Among 12 crystals of space group P-4m2, we search for one whose degree of spin polarisation near the Fermi level equals 79 % to within 4 %. Each candidate is calculated in turn with PBE in CP2K. All calculations start from crystal structures that were first relaxed with PBEsol.

Each candidate's mean atomic mass, known beforehand, appears in the table below.

```json
[
  {"candidate": "Mn2CuAgAs2", "mean atomic mass (u)": 71.9},
  {"candidate": "Mn2AgAuAs2", "mean atomic mass (u)": 94.1},
  {"candidate": "ZnCuO2", "mean atomic mass (u)": 40.2},
  {"candidate": "KMnCuN2", "mean atomic mass (u)": 37.1},
  {"candidate": "HfVS4", "mean atomic mass (u)": 59.6},
  {"candidate": "MnFeCo2Ni4", "mean atomic mass (u)": 57.9},
  {"candidate": "Mn2Au3Ir3", "mean atomic mass (u)": 159.7},
  {"candidate": "NbVO4", "mean atomic mass (u)": 34.6},
  {"candidate": "Mn2Au3Rh3", "mean atomic mass (u)": 126.2},
  {"candidate": "KVCuN2", "mean atomic mass (u)": 36.3},
  {"candidate": "KCrCuN2", "mean atomic mass (u)": 36.5},
  {"candidate": "MnCo2Ni4Ru", "mean atomic mass (u)": 63.6}
]
```

Earlier results for crystals of space group P-4m2 show that those with a higher mean atomic mass mostly have a lower degree of spin polarisation near the Fermi level. This trend guides the choice among the candidates.

Starting with Mn2CuAgAs2, we obtain a degree of spin polarisation near the Fermi level of 28 %.

As the value is too low, the next candidate should have a lower mean atomic mass. For NbVO4, with 34.6 u, the calculation gives 79 %.

That crystal meets the target within the tolerance, so the search concludes here, having taken two runs.